The question here is which biaxial strain in the (001) plane brings the strain normal to the plane of Li5PS4Cl2 (Amm2) to -0.3 % within 0.1 %, and we address it with r2SCAN in VASP 6.6.1. Because the runs could be performed only at -1, -0.5, +0.5 and +1 %, the search for the wanted value is restricted to these settings.

Starting at -1 %, the calculation returns 0.7 %. The value so far was too high. Because a crystal that is stretched in a plane usually gets thinner across it, the next run used -0.5 %, which gave 0.4 %. The straight line through the two latest points crosses the target at about +0.67 %, and the nearest available setting, +0.5 %, yields -0.4 %. That is close enough to the target of -0.3 %, and the search is complete after three runs.